The aim is to find which of 15 sheets that contain selenium has a minimum direct gap of 1.51 eV, within 0.03 eV. The minimum direct gap is calculated with r2SCAN+rVV10 in VASP, one candidate at a time.

Earlier calculations provide the mean nearest-neighbour distances below for the candidates.

```json
[
  {"candidate": "PtSnSe4", "form": "single layer", "mean nearest-neighbour distance (Å)": 2.551},
  {"candidate": "InSbTeSe2", "form": "single layer", "mean nearest-neighbour distance (Å)": 2.814},
  {"candidate": "SnSe2", "form": "4 layers", "mean nearest-neighbour distance (Å)": 2.712},
  {"candidate": "BiSbTe2Se", "form": "turned 180°, Te over Se", "mean nearest-neighbour distance (Å)": 3.015},
  {"candidate": "BiSbTeSe2", "form": "2 layers", "mean nearest-neighbour distance (Å)": 2.902},
  {"candidate": "Ge2Bi2Se5", "form": "single layer", "mean nearest-neighbour distance (Å)": 2.825},
  {"candidate": "Pt2Se3S", "form": "single layer", "mean nearest-neighbour distance (Å)": 2.453},
  {"candidate": "Zr2HfSnSe8", "form": "2 layers", "mean nearest-neighbour distance (Å)": 2.671},
  {"candidate": "Pb2TeSe", "form": "single layer", "mean nearest-neighbour distance (Å)": 2.942},
  {"candidate": "Mo2SeS3", "form": "3 layers", "mean nearest-neighbour distance (Å)": 2.422},
  {"candidate": "SnSe", "form": "2 layers", "mean nearest-neighbour distance (Å)": 2.723},
  {"candidate": "SiSeS", "form": "2 layers", "mean nearest-neighbour distance (Å)": 2.371},
  {"candidate": "Ge2Sb4Te5Se3", "form": "single layer", "mean nearest-neighbour distance (Å)": 2.884},
  {"candidate": "SnSeS", "form": "3 layers", "mean nearest-neighbour distance (Å)": 2.626},
  {"candidate": "InSe", "form": "parallel, Se over a hollow", "mean nearest-neighbour distance (Å)": 2.646}
]
```

In sheets that contain selenium, earlier results link a larger mean nearest-neighbour distance mostly to a smaller minimum direct gap. This trend guides which candidate comes next. We start with BiSbTe2Se, which gives 0.73 eV. The result is too low. Next is PtSnSe4, whose mean nearest-neighbour distance is smaller (2.551 Å), giving 1.49 eV. This crystal satisfies the target within tolerance and is the one sought.